## A worked example: screening crystals of four elements by minimum direct gap

Which of these 13 crystals of four elements has a minimum direct gap of 3.509 eV, to within 0.100 eV? To find out, we calculate the minimum direct gap for one candidate at a time, using rev-vdW-DF2 in CP2K 2026.2. The crystal structures used here were relaxed beforehand with a different method, r2SCAN.

Before we start, it helps to look at the known mean atomic mass of each candidate, listed below.

```
candidate   structure  mean atomic mass (u)
SrAgSF         P4/nmm                  61.6
Ba3ZrTi2O9       Pmm2                  49.5
Sc3AlInN5         R3m                  34.7
MgSc4ZnO8       F-43m                  28.4
Ba2CuAg3O4       C2/m                  72.6
Mg4SiGeO8        P3m1                  23.3
Zr2SiGeO8       I-4m2                  34.3
Mg4TiSiO8        P3m1                  21.5
Sr2Ca2As2O       Cmm2                  60.2
MgCd2HgS4       I-42m                  72.2
Zn4TeSeS2        P3m1                  66.5
AlGa4BN6         P3m1                  33.4
LaLuAl2O6       P-3m1                  46.4
```

Let us use what is already known about crystals of four elements. For these crystals, earlier results show that a higher mean atomic mass mostly comes with a smaller minimum direct gap, and this helps us decide which candidate to try.

1. Our first choice is Ba2CuAg3O4, and the calculation gives 1.692 eV.
2. Since the value is too low, a crystal with a lower mean atomic mass is chosen next. This is Ba3ZrTi2O9, with 49.5 u, and it gives 2.527 eV.
3. The last two results define a straight line, and that line meets the target at a mean atomic mass of about 22.3 u. Of the remaining candidates, Mg4TiSiO8, with 21.5 u, is the best match. It gives 4.572 eV.
4. A linear estimate from the last two results suggests a mean atomic mass of about 36.1 u. Among the crystals still left, Sc3AlInN5 is nearest, at 34.7 u. Its result is 1.618 eV.
5. From a straight line through the two most recent results, we aim for a mean atomic mass of about 26.3 u. The nearest candidate left is MgSc4ZnO8, at 28.4 u, and the calculation gives 3.525 eV.

This matches the target of 3.509 eV, so this crystal is the one we were looking for. The search took five runs.